Searching crystals that contain cadmium for a given degree of spin polarisation near the Fermi level

Here the aim is to find, among 10 crystals that contain cadmium, one with a degree of spin polarisation near the Fermi level of 59 %, within 2 %. The calculations use PBE in CP2K 2026.2 and cover one candidate at a time. The table lists each candidate with its mean atomic mass, which is already known.

| candidate | mean atomic mass (u) |
|---|---|
| MnCdTe2 (P-3m1) | 106 |
| MnCdPI (P3m1) | 81 |
| Cd3CoNi3Ag (P4mm) | 85 |
| CdFeCo2 (P4/mmm) | 72 |
| MnZn2CdO4 (P3m1) | 45 |
| CrCd2FePt2 (R3m) | 120 |
| TiCdH3F3 (Pmmm) | 28 |
| CdCo3N (Pm-3m) | 61 |
| MnCdO2 (P4/mmm) | 50 |
| MnCdO2 (R3m) | 50 |

For crystals that contain cadmium, a higher mean atomic mass mostly goes with a lower degree of spin polarisation near the Fermi level. The search uses this as a guide.

The search begins with MnCdO2 (P4/mmm), which gives 86 %. Since this is too high, MnCdPI is chosen next. Its mean atomic mass, 81 u, is higher. It gives 28 %. By a linear estimate, the target needs a mean atomic mass of about 64 u. Among the remaining crystals, CdCo3N is closest (61 u). It gives 60 %. So this crystal meets the target of 59 %. The search stops.